### Finding a crystal with a wanted volume per atom among crystals of space group R3m

This search covers 14 crystals of space group R3m. The aim is a volume per atom of 31.27 Å³, with a tolerance of 0.80 Å³, and the volume per atom is computed with optB88-vdW in VASP for one candidate at a time.

For each candidate we already know the mean atomic mass, as shown below.

```
candidate,mean atomic mass (u)
CuI,95
Ga2SbAs,84
GeSiC2,31
GeSb2Te4,118
ZnRuAs2,79
AlCuS2,39
MoO2,43
ScZnAsSe,66
SnBiSbTe4,137
ZnBiAsSe,107
InCuTe2,108
CoCu2Pt,95
MgHgTeSe,108
GeTe,100
```

We let earlier results guide the search. For crystals of space group R3m, those with a higher mean atomic mass have mostly shown a larger volume per atom.

For the first candidate, Ga2SbAs, the result is 26.78 Å³.

That is too low, so the next candidate should have a higher mean atomic mass. We chose GeTe, whose mean atomic mass is 100 u, and it gives 28.47 Å³.

A straight line through the last two results puts the target at a mean atomic mass of about 127 u. Of the remaining candidates, GeSb2Te4 (118 u) comes nearest, and it gives 32.10 Å³.

The target lies lower, so we went to a crystal with a lower mean atomic mass: MgHgTeSe, at 108 u, which gives 31.52 Å³.

With this value inside the tolerance, the search is complete and this crystal is the answer.